# CaO (rock salt): finding the right strain along [111] under uniaxial stress for a target volume per atom

This search looks for the strain along [111] under uniaxial stress that brings the volume per atom of CaO (rock salt) to 14.295 Å³ (tolerance 0.010 Å³). Calculations use PBE in GPAW 26.7.0. The available settings are limited to -1.6, -0.8, 0, +0.8 and +1.6 %, and the answer must be sought among these.

The first run, at −0.8 %, gives 14.097 Å³. 0 % is the next setting to try, since the current value is too low and stretching a crystal usually gives it more volume. It comes out at 14.161 Å³. Going by a linear estimate, about +1.68 %. The nearest setting is +1.6 %, giving 14.296 Å³. That matches 14.295 Å³ within the tolerance. Search finished.